For Mg3Zn5O8 (Pm), we look for the share of Mg replaced by Cd at which the formation energy comes to -1.23 eV/atom, within 0.03 eV/atom. Each run is a calculation with SevenNet-l3i5 in SevenNet. Calculations are available only at the following settings: 0, 33.3, 66.7 and 100 %.

We start at 33.3 % and obtain -1.66 eV/atom.

This lies below the target. To learn which way the value moves, we add a run at 100 %, and it gives -1.23 eV/atom. That is close enough to -1.23 eV/atom, and the search stops after two runs.